Tuning the maximum zone-centre phonon frequency without LO shift of NiPt2Ru (P4/mmm) by strain along [110] under uniaxial stress

Target: maximum zone-centre phonon frequency without LO shift of 210.74 cm⁻¹ for NiPt2Ru (P4/mmm), within 0.50 cm⁻¹. Setting to vary: strain along [110] under uniaxial stress. Calculations with PBE in VASP 6.6.1. Settings are limited to -3.6, -2.4, -1.2 and 0 %. Other values cannot be run.

First calculation at 0 % gives 209.33 cm⁻¹. The first run used the setting at one end of the range. Its value was too low. Only settings on one side are left, so −2.4 % is next. It gives 214.15 cm⁻¹. From a straight line through the last two results: about −0.7 %. Nearest setting, −1.2 %, gives 210.69 cm⁻¹. The result is within the tolerance. The search is finished after three runs.